I looked for the strain along [100] under uniaxial stress at which the volume per atom of Al2CoRh (P4/mmm) hits 12.696 Å³ (tolerance 0.009 Å³), using PBE in VASP. Runs are only available at -1.5, -0.75, 0, +0.75 and +1.5 %.

I started at -1.5 % and got 12.563 Å³. The value is too low, and since stretching a crystal usually gives it more volume, the next run uses -0.75 %. It gives 12.604 Å³. A linear estimate from the last two runs points to about +0.93 %, so I ran the nearest setting, +0.75 %: 12.696 Å³. That is within the tolerance, so the search stops here.